## Tuning the minimum direct gap of Bi2Te3 (R-3m) by biaxial strain in the (0001) plane

At what biaxial strain in the (0001) plane is the minimum direct gap of Bi2Te3 (R-3m) equal to 0.212 eV, within 0.009 eV? PBE+D3(BJ) calculations in VASP 6.6.1 give the answer. Runs are possible only at the following settings: -1.5, -0.75, 0, +0.75 and +1.5 %.

The search starts at +1.5 %, with a result of 0.168 eV. Starting at the extreme setting left a value that is too low. Every remaining setting lies on one side. The next run uses 0 % and gives 0.250 eV. A straight line through the last two runs reaches the target at about +0.70 %. The nearest available setting is +0.75 %, which gives 0.208 eV. At +0.75 % the result is 0.208 eV, which meets the target of 0.212 eV after three runs.